Using r2SCAN in the unnamed code, I searched for the share of Ti replaced by Zr at which TiO (P-62m) has a mean nearest-neighbour distance of 2.004 Å, with a tolerance of 0.009 Å. For this part of the report, the only settings that could be modelled were 0, 16.7, 50, 83.3 and 100 %.

I started at 50 %, which gives 2.100 Å. Since this is too high and a single run gives no direction, a second run followed at 83.3 %, giving 2.167 Å. A linear estimate based on the last two runs gives about 2 %. The nearest available setting is 0 %, and there the result is 2.008 Å. The result is within the tolerance of the target, so the search finished after three runs.